## Finding the share of Ge replaced by Si that gives Ge (diamond) a chosen Debye temperature

For Ge (diamond), we look for the share of Ge replaced by Si at which the Debye temperature comes to 626 K, within 10 K. Each run is a calculation with PBE in VASP. Calculations are available only at the following settings: 0, 12.5, 50, 87.5 and 100 %.

We start at 12.5 % and obtain 357 K. Too low, then. One result alone does not show the direction, so the next run is at 50 %. The result is 447 K. We are closer now, though not yet there, so we go on in the same direction to 87.5 %. This gives 569 K. Since the last step helped but did not go far enough, the next run is at 100 %. It gives 631 K. This lies close enough to the target, and we stop here. If we interpolate between the runs, exactly 626 K corresponds to about 99.0 %.